## Which biaxial strain in the (110) plane brings Ag4Cl3F (P4/mmm) to the desired density

The task was to determine the biaxial strain in the (110) plane that brings the density of Ag4Cl3F (P4/mmm) to 6.109 g/cm³ within 0.005 g/cm³. I used PBEsol in VASP for this. Please keep in mind that the runs are restricted to -1, -0.5, 0, +0.5 and +1 %.

A first run at 0 % gave a value of 6.135 g/cm³. With the result too high, I relied on the fact that stretching a crystal usually lowers its density. That points towards +0.5 %, which gave 6.110 g/cm³. As this is within the tolerance, no further runs were needed. The search took two runs in total.